Biaxial strain in the (010) plane and the density of GaAl3N4 (Pm): locating a target value

Find the biaxial strain in the (010) plane for which the density of GaAl3N4 (Pm) equals 3.987 g/cm³, within 0.010 g/cm³. The calculations use PBEsol and run in VASP. The runs can be done at -2, -1, 0, +1 and +2 %. No other settings are possible.

The first setting is 0 %. The value there is 4.014 g/cm³. The value so far is too high. We know that stretching a crystal usually lowers its density. So the next setting is +2 %, on the side this points to. It gives 3.902 g/cm³. Now the target is bracketed by 0 % and +2 %. A run at +1 % gives 3.958 g/cm³. Compare the neighbouring settings 0 % and +1 %. One result lies above 3.987 g/cm³ and one below. Neither is within the tolerance, so no setting fits. The nearer result belongs to 0 %: 4.014 g/cm³. A straight line between them meets the target at about +0.5 %.